This search goes through 11 crystals that contain arsenic one at a time, calculating the band gap with revPBE in GPAW, until one reaches 1.39 eV within 0.05 eV. These runs used structures relaxed previously with PBEsol. Below, for each candidate, is its mean atomic mass, which is known beforehand.

```
candidate   structure  mean atomic mass (u)
Ga7As3P4           Cm                 59.77
Al3As2P          Imm2                 43.63
ZrRuAs          P-62m                 89.07
In4SbAsP2          P1                 89.74
Ga2In2As3P       P3m1                 78.10
BaFe2AsP         I4mm                 70.98
AlGaSbAs         Pmm2                 73.35
MgCd2AsP         P3m1                 71.00
KZnAs        P6_3/mmc                 59.80
In2AsP           P3m1                 83.88
In4SbAs2P       P-42m                 95.23
```

Among crystals that contain arsenic, a higher mean atomic mass has mostly gone with a smaller band gap in earlier results. The search uses this as a guide.

The calculation for AlGaSbAs, the first candidate, gives 0.27 eV. Below target, hence a candidate with a lower mean atomic mass: Al3As2P, with 43.63 u, giving 1.48 eV. Too high. Moving to a higher mean atomic mass, we try Ga7As3P4 (59.77 u), which gives 1.37 eV. That is the one. Three runs in all.